Search among crystals of space group P-43m that contain tellurium for a target bulk modulus

A search was made among 8 crystals of space group P-43m that contain tellurium for a bulk modulus of 22 GPa, within 1 GPa, with each candidate calculated in turn using LDA in VASP 6.6.1. The following table records the formation energy of the candidates, taken from calculations made earlier.

| candidate | formation energy (eV/atom) |
|---|---|
| Na2Cd3Te4 | -0.4899 |
| Cd4Te3Se | -0.3930 |
| Na2Mg3Te4 | -0.7965 |
| Na2Ca3Te4 | -1.1793 |
| ZnCd3Te4 | -0.3605 |
| Hg4Te3Se | -0.1453 |
| Zn4Te3Se | -0.4425 |
| Na5Li3Te4 | -0.9383 |

Earlier results for crystals of space group P-43m that contain tellurium showed that those with a higher formation energy mostly had a higher bulk modulus, and this guided the choice of candidates.

Starting with Cd4Te3Se, the calculation gave 49 GPa. Being too high, the result led to the choice of Na2Ca3Te4, a crystal with a lower formation energy of -1.1793 eV/atom, which yielded 22 GPa. The value agreed with the target of 22 GPa, so this crystal was taken as the one sought.